Calculations with r2SCAN in the unnamed code were run to find the pressure that brings the lattice parameter b of GeBi2Te2S2 (Imm2) to 6.16 Å, within 0.01 Å. Runs are restricted to 0, 2, 4 and 6 GPa, and no intermediate settings can be computed.

The first run, at 2 GPa, gives 6.07 Å.

So far the value is too low. Since pressure usually shortens the lattice parameters, the next setting lies on the side that corrects this, and 0 GPa gives 6.16 Å.

The target of 6.16 Å is met within the tolerance, and no further runs are needed.